Searching crystals of three elements for a chosen maximum zone-centre phonon frequency without LO shift

Here the goal is a maximum zone-centre phonon frequency without LO shift of 212.4 cm⁻¹, to within 10.0 cm⁻¹, and the candidates are 8 crystals of three elements. Using PET-MAD-S 1.6 in UPET, we calculate them one at a time. From previous calculations, the candidates have these values of volume per atom:

```
candidate  structure  volume per atom (Å³)
LuRu3Si2      P6/mmm                 15.51
Hf3Pt4Si          Pm                 17.74
ScTiN2          R-3m                 10.35
Al2GaBi3        P3m1                 32.30
TiTaAl2         Amm2                 16.30
Y4GaSb          R-3m                 30.12
InPd5Sn          R3m                 17.51
Hg5Se2S3         R3m                 27.56
```

Previous results give us a rule of thumb for crystals of three elements. When their volume per atom is larger, their maximum zone-centre phonon frequency without LO shift is mostly lower, and this guides the choice.

Our first calculation, for Hf3Pt4Si, gives 354.8 cm⁻¹.

That is too high, so the next pick has a larger volume per atom: Hg5Se2S3, at 27.56 Å³. It gives 267.7 cm⁻¹.

The result is above the target, so we turn to a crystal with a larger volume per atom, namely Y4GaSb (30.12 Å³), which gives 172.8 cm⁻¹.

So the search closes without a find. To reach the target of 212.4 cm⁻¹, the guiding rule and the numbers gathered so far call for a volume per atom between 27.56 Å³ and 30.12 Å³. None of the candidates left to try sits there, and the nearest value we saw was 172.8 cm⁻¹, for Y4GaSb.